I wanted to find which of 11 crystals that contain boron has a band gap of 2.750 eV, within 0.100 eV, calculating the band gap for one candidate at a time with PBE in GPAW 26.7.0. The crystal structures were relaxed beforehand with r2SCAN. For every candidate, the mean atomic mass was known beforehand. It is listed below.

```json
[
  {"candidate": "Al2InBSb2As2", "structure": "Amm2", "mean atomic mass (u)": 71.62},
  {"candidate": "BNO4", "structure": "P3_121", "mean atomic mass (u)": 14.80},
  {"candidate": "Al2B2AsP3", "structure": "Amm2", "mean atomic mass (u)": 30.43},
  {"candidate": "CoB", "structure": "Pnma", "mean atomic mass (u)": 34.87},
  {"candidate": "SrTi2B2O7", "structure": "R32", "mean atomic mass (u)": 26.41},
  {"candidate": "InBSb2", "structure": "R3m", "mean atomic mass (u)": 92.29},
  {"candidate": "ScAlBN3", "structure": "P-3m1", "mean atomic mass (u)": 20.79},
  {"candidate": "K3Ta3B2O12", "structure": "P-62m", "mean atomic mass (u)": 43.69},
  {"candidate": "AlGa2BN4", "structure": "Pm", "mean atomic mass (u)": 29.16},
  {"candidate": "ScNbB2", "structure": "Pmc2_1", "mean atomic mass (u)": 39.87},
  {"candidate": "InBSb2", "structure": "P-4m2", "mean atomic mass (u)": 92.29}
]
```

Among crystals that contain boron, earlier results indicate that a higher mean atomic mass usually comes with a smaller band gap. This tells me which candidate to try.

I began with InBSb2 (P-4m2), whose band gap I calculated as 0.000 eV. To bring the value up, I picked K3Ta3B2O12, with a lower mean atomic mass (43.69 u), and got 2.760 eV. This is the crystal the search was meant to find, and no further candidates need checking.